We want to know the biaxial strain in the (11-20) plane at which ZnCdTeSe (P3m1) has a volume per atom of 28.185 Å³, to within 0.050 Å³. The runs below were done with PET-OMAD-S in UPET. Calculations are available only at the following settings: 0, +0.75, +1.5 and +2.25 %.

We start at 0 %, which gives 28.060 Å³. The value so far is too low. Since stretching a crystal usually gives it more volume, the next run moves to +0.75 %, which gives 28.291 Å³. The target of 28.185 Å³ lies between the results for 0 % and +0.75 %, two neighbouring settings, and neither comes close enough. The best available is +0.75 % at 28.291 Å³. Interpolating linearly between them puts the target at roughly +0.41 %.